Using CP2K 2026.2 with optB88-vdW, the minimum direct gap is calculated for one candidate at a time, to find which of 11 crystals that contain magnesium has a value of 3.505 eV, within 0.100 eV.

From previous calculations, the mean nearest-neighbour distance is known for all of the candidates. These values are collected in the table.

```
candidate   structure  mean nearest-neighbour distance (Å)
Mg5ZnO6          Cmmm                               2.1221
MgTe         P4_2/mnm                               2.8095
MgPbS2            R3m                               2.5600
MgO2             Pa-3                               1.7202
Mg3ZnSi4N8         P1                               1.8333
Mg4ZrN4         P-43m                               2.1332
MgCN2            R-3m                               1.4835
Sr3MgO4         Pm-3m                               2.5148
MgBrF        P6_3/mmc                               2.1671
Mg2TeS         P4/mmm                               2.8276
SrMg2Sb2        P-3m1                               3.0043
```

Earlier results for crystals that contain magnesium show that those with a larger mean nearest-neighbour distance mostly have a lower value of the minimum direct gap. This was used to guide the choice of candidates.

The first candidate is Sr3MgO4, and its minimum direct gap comes out as 2.044 eV. Since the result is below the target, a crystal with a smaller mean nearest-neighbour distance is chosen next. This is Mg3ZnSi4N8, whose mean nearest-neighbour distance is 1.8333 Å, and it gives 4.117 eV. The last two results give a straight line. The target lies at a mean nearest-neighbour distance of about 2.0345 Å. Of the candidates left, Mg5ZnO6 is closest (2.1221 Å). It gives 3.643 eV. A straight line through the two latest results points to a mean nearest-neighbour distance near 2.2062 Å. The remaining candidate closest to this is MgBrF (2.1671 Å). The calculation yields 3.535 eV. This matches the target of 3.505 eV within the tolerance, so the search among the crystals ends here.